At which biaxial strain in its plane does the mean nearest-neighbour distance of NbWTe4 (single layer) equal 2.752 Å, within 0.001 Å? Calculations with r2SCAN in the unnamed code settle it. Only -1.5, 0, +1.5 and +3 % can be used. Other settings are not available for runs.

First run: at 0 %, the value is 2.745 Å.

The value so far is too low. It is known that stretching a crystal usually moves its atoms apart. The next setting is therefore +1.5 %. It gives 2.752 Å. The result meets the target of 2.752 Å within the tolerance. The search stops after two runs.